The aim was to find the pressure at which GaIn5Sb6 (P3m1) has a volume per atom of 32.4 Å³, to within 0.2 Å³, using PET-OMAD-S+D3(BJ) calculations in UPET 0.3.1. Calculations are available only at 0, 2, 4, 6 and 8 GPa, so the answer is limited to these settings.

A first calculation at 4 GPa yields 30.1 Å³.

It is known that pressure lowers the volume per atom. As the value so far is too low, the search turned to 0 GPa, where the result was 32.4 Å³. This lies within the tolerance around the target of 32.4 Å³, so the search ends after two runs.